### Finding, among films with (100) faces, a crystal that meets a required minimum direct gap

Which of 12 films with (100) faces has a minimum direct gap of 1.73 eV, within 0.10 eV? Calculations with PBEsol in VASP 6.6.1 answer this, one candidate at a time.

The table below gives the mean nearest-neighbour distance of every candidate, taken from earlier calculations.

```
candidate        crystal structure                    film  mean nearest-neighbour distance (Å)
Al2Ga2InP5(100)               Imm2                   7.8 Å                               2.3569
HfCdAs2O8(100)               I-4m2                   6.9 Å                               1.7915
GaIn4As4P(100)               I-4m2                   6.3 Å                               2.5574
ZrSeO(100)                  P4/nmm                   3.6 Å                               2.3095
CsCNO(100)                    Pnma                  11.7 Å                               1.6704
SnO2(100)                 P4_2/mnm                   4.8 Å                               2.0171
Zr3Sn2O10(100)                   –  9 Å, Sn at the surface                               2.0819
Zn2AgBO4(100)                I-42m                   9.5 Å                               1.6954
AlGaO3(100)                   C2/m                   5.9 Å                               1.8120
MgZn2O3(100)                Cmc2_1                  14.6 Å                               1.9409
MgTe3(100)                 P-42_1m                   3.9 Å                               2.7607
SnSiO4(100)                    I-4                   8.0 Å                               1.6844
```

Earlier results for films with (100) faces show that those with a larger mean nearest-neighbour distance mostly have a smaller minimum direct gap. This guides the choice among the candidates.

The first candidate is CsCNO(100), whose minimum direct gap comes out as 4.39 eV. As the last result is too high, we move to GaIn4As4P(100), whose mean nearest-neighbour distance is larger at 2.5574 Å, and obtain 0.73 eV. Joining the last two results by a straight line suggests a mean nearest-neighbour distance of about 2.3151 Å for the target. Among the crystals not yet calculated, ZrSeO(100), with 2.3095 Å, lies nearest, and its result is 1.53 eV. This is too low, so a crystal with a smaller mean nearest-neighbour distance comes next: Zr3Sn2O10(100), whose mean nearest-neighbour distance is 2.0819 Å. It gives 0.81 eV. Contrary to the rule of thumb, Zr3Sn2O10(100) takes the result further from the target, which shows that the mean nearest-neighbour distance is not the only factor at work. We continue the search all the same. Being too low, this points towards a smaller mean nearest-neighbour distance. The candidate HfCdAs2O8(100), with a mean nearest-neighbour distance of 1.7915 Å, gives 2.93 eV. A linear estimate through the last two points gives a mean nearest-neighbour distance of about 1.9559 Å for the target. The remaining candidate closest to this is MgZn2O3(100), with 1.9409 Å, and the calculation gives 1.72 eV. With this value inside the tolerance, the crystal in question has been found.